The question was which of 10 crystals of space group P3m1 had a Fermi velocity of 3.408 ×10⁵ m/s, within 0.200 ×10⁵ m/s. We calculated the Fermi velocity one candidate at a time, with PBE in Quantum ESPRESSO 7.5. All the crystal structures had been relaxed beforehand with PBEsol, and those were the structures the calculations used.

This was the mean atomic mass we already knew for each candidate:

```
candidate  mean atomic mass (u)
InBSb2                     92.3
Mn2PCl                     44.1
CoAg                       83.4
CrWCN                      65.5
GaInTeSe                   97.8
CoCuPt                    105.9
SiPbAs2                    96.3
Co2IN                      64.7
Mn2NCl                     39.8
CoNiPt                    104.2
```

We relied on a trend from earlier results for crystals of space group P3m1: a higher mean atomic mass mostly came with a higher Fermi velocity. We picked Mn2PCl to start with, and it came out at 1.576 ×10⁵ m/s. With the result below the target, we chose CrWCN, which had a higher mean atomic mass at 65.5 u, and got 3.493 ×10⁵ m/s. So this crystal was the one, and the search ended.